The density of AlGaIn2Sb4 (Pmm2) depends on the biaxial strain in the (001) plane. Target: 5.233 g/cm³, tolerance 0.008 g/cm³. Each run is a PBEsol calculation in VASP. The run grid is fixed at -1, 0, +1 and +2 %. Points between these settings cannot be run.

We begin at 0 % and get 5.332 g/cm³. The last result was too high. The next step follows because stretching a crystal usually lowers its density. It is +2 %, which gives 5.232 g/cm³.

This is within the tolerance. The search ends after two runs. An exact 5.233 g/cm³ would fall near +1.98 %, interpolated between runs.